This search goes through 15 crystals that contain strontium looking for a Young's modulus of 41.52 GPa within 8.00 GPa. The Young's modulus of each candidate comes from a separate MACE-MPA-0 calculation in MACE.

The table below lists the mean nearest-neighbour distance of each candidate, taken from earlier calculations.

| candidate | mean nearest-neighbour distance (Å) |
|---|---|
| BaSrTiSnO6 (Pmmm) | 2.17 |
| SrTi2PbO6 (Cmcm) | 2.13 |
| K5Sr2P3 (Fmmm) | 3.27 |
| Sr2ScTaO6 (Amm2) | 2.13 |
| SrCaAg4O4 (C2) | 2.15 |
| Sr2LaRuO6 (R-3) | 2.14 |
| SrInSn (Pnma) | 3.18 |
| SrMnPbBi (I4/mmm) | 3.09 |
| Sr2MnInO5F (Pmmm) | 2.13 |
| SrNb3C6 (R3m) | 1.75 |
| Ba2SrPbO (P4/mmm) | 2.92 |
| SrGe2PbO6 (R-3m) | 2.10 |
| SrZrO3 (cubic perovskite) | 2.27 |
| SrHf2SnO6 (Pmm2) | 2.12 |
| Sr2TiSnO6 (P4/mmm) | 2.15 |

Among crystals that contain strontium, a larger mean nearest-neighbour distance has mostly gone with a lower Young's modulus in earlier results, and the search uses this to choose candidates.

To begin, we calculate SrNb3C6 and obtain 144.03 GPa. We need to come down, so we try SrZrO3, whose mean nearest-neighbour distance of 2.27 Å is larger. The calculation gives 222.01 GPa. For SrZrO3, the value went the wrong way despite the rule of thumb. The mean nearest-neighbour distance does not tell the whole story. We need to come down, so we try K5Sr2P3, whose mean nearest-neighbour distance of 3.27 Å is larger. The calculation gives 32.27 GPa. A straight line through the last two results puts the target at a mean nearest-neighbour distance of about 3.22 Å. Of the candidates left, SrInSn comes nearest with 3.18 Å, and it gives 36.74 GPa. This crystal meets the target within the tolerance. The search took four runs in total.